Control of density in Ta2Fe4O9 (P-3c1) by biaxial strain in the (0001) plane

In this example, runs with MACE-MPA-0 in MACE are made at different settings of biaxial strain in the (0001) plane until the density of Ta2Fe4O9 (P-3c1) lies within 0.010 g/cm³ of 6.714 g/cm³. For this question, the available settings are -1.5, -0.75, 0, +0.75 and +1.5 % only.

The search starts at +0.75 %. The result there is 6.769 g/cm³. So far the value is too high. It is known that stretching a crystal usually lowers its density. The search therefore moves to +1.5 %, with the result 6.720 g/cm³. The target is reached within the tolerance after two runs, and the search ends here.